There are 8 candidates, all of them films that contain gallium. We want one with a minimum direct gap of 0.609 eV, accurate to 0.030 eV. The calculations use PBE, run in VASP. We already know the mean nearest-neighbour distance for every candidate from earlier calculations. They are collected in the following table.

```
candidate       crystal structure    film  mean nearest-neighbour distance (Å)
Ga4As3P(010)                   Cm   8.0 Å                               2.4177
GaSb(10-10)              wurtzite  11.4 Å                               2.6608
GaIn2N3(100)                I-4m2   5.2 Å                               2.0326
Ga2SbAs(11-20)               P3m1   8.4 Å                               2.5170
GaAlN2(100)                Pca2_1  11.0 Å                               1.8648
GaIn2P3(100)                I-4m2   8.2 Å                               2.4659
Ga2PN(11-20)                 P3m1   5.3 Å                               2.0238
GaAlSb2(010)               Pmc2_1   7.6 Å                               2.6576
```

Earlier results for films that contain gallium show a trend. Those with a larger mean nearest-neighbour distance mostly have a smaller minimum direct gap. We use this to guide the choice.

First we take Ga4As3P(010). Its minimum direct gap is 1.319 eV. The result exceeds the target. The next candidate should have a larger mean nearest-neighbour distance. We take GaSb(10-10), whose mean nearest-neighbour distance is 2.6608 Å, and obtain 0.597 eV. That is close enough to 0.609 eV. This crystal is our answer.